Task: find which of 9 films that contain oxygen had an ionisation energy of 7.20 eV, within 0.20 eV. The ionisation energy was calculated with PBEsol in VASP 6.6.1, one candidate at a time.

For each candidate the mean nearest-neighbour distance had been calculated before. The table gives these values.

```
candidate            crystal structure                     film  mean nearest-neighbour distance (Å)
SrLaGaO4(100)                     I4mm                    3.8 Å                                2.103
AlGaO3(10-11)                      R-3                    8.1 Å                                1.808
HfSnO4(110)                     I4_1md                    4.8 Å                                1.971
LaLuCO(11-20)                      R3m                    3.6 Å                                2.172
Na2O(111)                            –  13 Å, Na at the surface                                2.396
Zn5Si5C5S3O2(11-20)                  –    8 Å, O at the surface                                1.920
La2YCu3O6(110)                    C2/m                    3.6 Å                                1.885
CO2(001)                      P4_12_12                    4.2 Å                                1.291
Mg2ZnCdO4(001)                       –  12 Å, Cd at the surface                                2.102
```

Earlier results for films that contain oxygen showed that those with a larger mean nearest-neighbour distance mostly had a lower ionisation energy. This guided the choice of candidates.

A first calculation on Na2O(111) gave an ionisation energy of 3.10 eV.

Too low, so a crystal with a smaller mean nearest-neighbour distance was taken next: AlGaO3(10-11) (mean nearest-neighbour distance 1.808 Å). It gave 7.27 eV.

The value fell within the tolerance, so the search ended with this crystal.